To determine which of 12 crystals of space group P3m1 that contain sulfur has a density of 6.84 g/cm³ (tolerance 0.20 g/cm³), successive r2SCAN+rVV10 calculations were performed in VASP, one candidate at a time. The candidates and their known mean atomic masses are listed in the table below.

```
candidate   mean atomic mass (u)
NbSnSeS3                   64.46
Zr2Sn2SeS7                 60.27
NbWTe3S                   115.27
TaMoTeS3                   83.45
Zr2TeS3                    67.70
HfTiS4                     59.10
CdHgTeS                   118.16
TaSn2Se4S2                 88.71
TaW2Se4S2                 103.18
W2Se3S                    106.11
GaIn3Se3S                  85.39
ReMoTe2S2                 100.25
```

Earlier data for crystals of space group P3m1 that contain sulfur suggest that the mean atomic mass and the density vary together: where the mean atomic mass is higher, the density is mostly higher as well. The choice of candidates followed this pattern. W2Se3S was calculated first, with a density of 8.78 g/cm³. With the result above the target, the search moved to TaMoTeS3, whose mean atomic mass is lower at 83.45 u, and obtained 6.77 g/cm³. This crystal thus satisfies the target of 6.84 g/cm³ and concludes the search.